**Share of S replaced by Te required for a target volume per atom in PbS (rock salt)**

The share of S replaced by Te that brings the volume per atom of PbS (rock salt) to 29.0 Å³ ± 0.4 Å³ is sought, using PBEsol in Quantum ESPRESSO 7.5. Calculations can be set up at 0, 25, 50, 75 and 100 % and at no other settings.

A first calculation at 50 % yields 29.7 Å³. Above target, direction unknown. Next run at 100 %: 33.3 Å³. That step went the wrong way. At 0 %, on the opposite side, the result is 25.7 Å³. The target lies between the results at 0 % and 50 %. The next run, at 25 %, gives 27.7 Å³. Look at 25 % and 50 %. No other setting lies between them. The target of 29.0 Å³ falls between their results. But both results miss the tolerance. So the search ends with 50 % as the closest, at 29.7 Å³. Drawing a straight line between the two results gives about 41 %.